The task is to find the strain along [111] under uniaxial stress that gives BP (zinc blende) a band gap of 2.08 eV within 0.01 eV. Each run is a GFN1-xTB calculation in tblite. Runs are restricted to the following settings: -1.5, -1, -0.5 and 0 %.

The first run, at -1.5 %, gives 1.98 eV.

The first result, taken at the outermost setting, was under the target. The search can only move one way from there, so -0.5 % followed, giving 2.05 eV.

Drawing a straight line through the last two results gives roughly -0.07 %. The next run is at 0 %, the nearest available setting, and gives 2.08 eV.

That meets the target within the tolerance, and the search ends there.

The table below lists every run from the steps above in chronological order.

| strain (%) | band gap (eV) |
|---|---|
| -1.5 | 1.98 |
| -0.5 | 2.05 |
| 0 | 2.08 |